Calculations with PBEsol in GPAW 26.7.0 determine the pressure that brings the volume per atom of WN (WC type) to 9.97 Å³ within 0.02 Å³. Calculations can be run at 0, 4, 8 and 16 GPa and at no other settings.

First run at 8 GPa gives 9.87 Å³. As pressure lowers the volume per atom, a value that is too low points to 0 GPa. That run gives 10.06 Å³. The last two runs, joined by a straight line, put the target near 3.8 GPa. At 4 GPa, the closest setting available: 9.97 Å³. The search is complete after three runs, as this result lies within tolerance.

All runs, in the order made:

```
pressure (GPa)  volume per atom (Å³)
8                               9.87
0                              10.06
4                               9.97
```